### Dependence of the in-plane stress of Ni5Ir3Si6Ge2 (Pm) on the biaxial strain in the (001) plane

Calculations with PBE, performed in VASP 6.6.1, are used to find the biaxial strain in the (001) plane at which Ni5Ir3Si6Ge2 (Pm) has an in-plane stress of −3.1 GPa, allowing a deviation of 0.5 GPa. Calculations are available only at the settings -2, -1, +1 and +2 %.

Starting at +1 %, the calculation produces 2.5 GPa. The value so far is too high. Since more stretching needs more tensile stress, the next run used −1 %, which gave −2.8 GPa. The result falls within the tolerance, which ends the search after two runs.